Goal: find a crystal among 15 crystals of four elements with a longitudinal speed of sound of 3.02 km/s ± 0.20 km/s. Each candidate gets its own PET-OMAD-S run in UPET.

The mean atomic mass is already known for each candidate:

| candidate | structure | mean atomic mass (u) |
|---|---|---|
| MgZr2IN3 | P4/mmm | 54 |
| Y3Sc2InAs6 | P3m1 | 77 |
| Y2Sc2AlN5 | R3m | 36 |
| Be3CdSe3S | R3m | 51 |
| SrCa2SbN | P4/mmm | 61 |
| Ti2VCN2 | P-3m1 | 31 |
| Zn2CdHgS4 | P3m1 | 72 |
| BaCaPd4Bi4 | I4/mmm | 144 |
| Li4Al4Si3Ge | P-43m | 24 |
| Cd6Te2SeS3 | P3m1 | 92 |
| CdPb2SeS2 | P-3m1 | 112 |
| ScAl4InN6 | Cm | 29 |
| In4SbAs2P | Pmm2 | 95 |
| Ga2In2SbP3 | Amm2 | 73 |
| Al2In3BN6 | P31m | 41 |

Among crystals of four elements, a higher mean atomic mass has mostly gone with a lower longitudinal speed of sound in earlier results, so the search uses that as a guide.

CdPb2SeS2 goes first and comes out at 3.44 km/s. The result is above the target, so the next candidate should have a higher mean atomic mass. BaCaPd4Bi4 has 144 u and comes out at 2.95 km/s. This result fits, so this crystal is the answer and the search ends.